Screening sheets that contain germanium for a given electron affinity

This search runs through 8 sheets that contain germanium one at a time, calculating the electron affinity with r2SCAN in VASP 6.6.1, until one gives 3.6 eV within 0.1 eV. The geometries had been relaxed with r2SCAN+rVV10 before the present calculations.

From earlier calculations, the band gap is known for each candidate. The values are:

| candidate | form | band gap (eV) |
|---|---|---|
| GeSnBi4Te8 | 2 layers | 0.83 |
| GeBi2Te4 | single layer | 1.19 |
| TiGeO3 | single layer | 1.96 |
| Sc2Ge2Se5 | 2 layers | 1.04 |
| GeSnS3 | single layer | 2.24 |
| Ge2Bi2Se5 | 2 layers | 0.72 |
| GeSnSb4Te8 | 2 layers | 0.49 |
| Ge2Sb2Se5 | single layer | 0.74 |

The search is guided by earlier results for sheets that contain germanium, in which a larger band gap mostly came with a smaller electron affinity. The search starts with GeBi2Te4, which gives 4.1 eV. Too high. A crystal with a larger band gap is chosen, TiGeO3 (1.96 eV), and gives 4.1 eV. Above target, so the next candidate is GeSnS3, with a larger band gap of 2.24 eV. It gives 3.6 eV. This matches 3.6 eV within the tolerance. The search ends here.